Using PBE+rVV10L in VASP, we work through 9 crystals of space group P4/mmm that contain oxygen, one at a time, in search of a lattice parameter a of 4.17 Å within 0.03 Å. Each candidate comes with a known mean atomic mass, collected in the table below.

```
candidate   mean atomic mass (u)
Ba2ZrTaO6                     64
ZrTiPb2O6                     65
Ba3Hf2PbO9                    75
Ba2TaGaO6                     62
HfTiPb2O6                     74
Ba3ZrHf2O9                    67
LiGaO2                        27
NaInO                         51
KLaHf2O6                      63
```

For crystals of space group P4/mmm that contain oxygen, earlier results link a higher mean atomic mass to a mostly larger lattice parameter a, and the search relies on this link.

For the first candidate, Ba3Hf2PbO9, the calculation yields 4.24 Å. Since the result is too high, the next candidate has a lower mean atomic mass. We choose Ba3ZrHf2O9 (67 u) and obtain 4.20 Å. The result matches the target within the tolerance, which identifies this crystal as the one sought.